# Tuning the strain normal to the plane of CdCu2GeSe4 (I-42m) through the biaxial strain in the (001) plane

For CdCu2GeSe4 (I-42m), I determine with r2SCAN calculations in VASP the biaxial strain in the (001) plane at which the strain normal to the plane comes to 1.3 % within 0.3 %. For this question I was limited to -2, -1, +1 and +2 %.

A first calculation at −2 % results in 2.7 %.

At this point my result was too high. It is known that a crystal that is stretched in a plane usually gets thinner across it, so the next setting I chose was −1 %, and it yielded 1.3 %. The result agrees with 1.3 % within the tolerance, which concluded the search. In total I made two runs.